At which share of Sn replaced by Ga does the lattice parameter b of GeSn3 (P2/m) come to 4.3784 Å, within 0.0050 Å? This question is answered here with LDA calculations in the unnamed plane-wave code. Only the settings 0, 4.17, 8.33 and 16.67 % were available for the runs.

The first run, at 16.67 %, gives 4.3330 Å.

A value below the target was obtained in the first run, which used a setting at one end of the range. The search is therefore continued on the one remaining side, with 8.33 %. The result is 4.3777 Å.

Since this result lies within the tolerance, the search was complete after two runs.